# Tuning the density of GeSiC2 (P-6m2) through the pressure

The density of GeSiC2 (P-6m2) should come to 3.658 g/cm³, within 0.030 g/cm³. Runs with optB88-vdW in SIESTA 5.4.2 search for the pressure that gives it. Runs are possible only at 0, 2, 4, 6 and 8 GPa.

A first run at 0 GPa yields 3.318 g/cm³.

The value so far is too low. Since pressure raises the density, the next run uses 4 GPa, which gives 3.648 g/cm³.

The target, 3.658 g/cm³, is reached within tolerance, so the search ends here after two runs.